### Matching a target formation energy among crystals that contain bismuth

The target was a formation energy of -0.368 eV/atom, within 0.010 eV/atom, among 13 crystals that contain bismuth. Each candidate was calculated separately with rev-vdW-DF2 in VASP 6.6.1. Before the search, the volume per atom of each candidate was known from earlier calculations. The values were these.

| candidate | volume per atom (Å³) |
|---|---|
| Bi6Te3Se2S4 (Cm) | 29.562 |
| GeBiSbS4 (Cm) | 23.938 |
| GeBi2Te2S2 (R-3m) | 27.087 |
| SrBiS2F (P4/nmm) | 22.831 |
| GeBi2P2I2 (R-3m) | 28.601 |
| BiSbTe3 (R3m) | 33.708 |
| Bi3SbTe4S2 (Cm) | 31.206 |
| Ga2GeBi2Te7 (P-3m1) | 30.111 |
| Bi5SbTe8S (Cm) | 33.706 |
| ZnPbBiI (P-6m2) | 34.912 |
| BiS2 (C2/m) | 23.912 |
| Bi2Sb2Te5Se (C2/m) | 32.913 |
| Bi4As2Se3 (P-3m1) | 28.161 |

In earlier results for crystals that contain bismuth, those with a larger volume per atom had mostly shown a higher formation energy. The candidates were selected on this basis.

1. First, ZnPbBiI was calculated, giving -0.147 eV/atom.
2. A result that high called for a smaller volume per atom. The next candidate, Bi5SbTe8S, with a volume per atom of 33.706 Å³, gave -0.222 eV/atom.
3. A linear estimate from the last two results placed the target near a volume per atom of 31.358 Å³. The closest remaining candidate was Bi3SbTe4S2, at 31.206 Å³, which gave -0.268 eV/atom.
4. A straight line through the last two results put the target at a volume per atom of about 25.771 Å³. Of the remaining candidates, GeBi2Te2S2 (27.087 Å³) came nearest and gave -0.094 eV/atom.
5. Contrary to the rule of thumb, GeBi2Te2S2 gave a result further from the target. The volume per atom evidently did not decide everything, and the search continued. Since the value was above the target, the search moved to a smaller volume per atom with GeBiSbS4, at 23.938 Å³, which gave -0.368 eV/atom.

This was the crystal that had been looked for, and the search ended.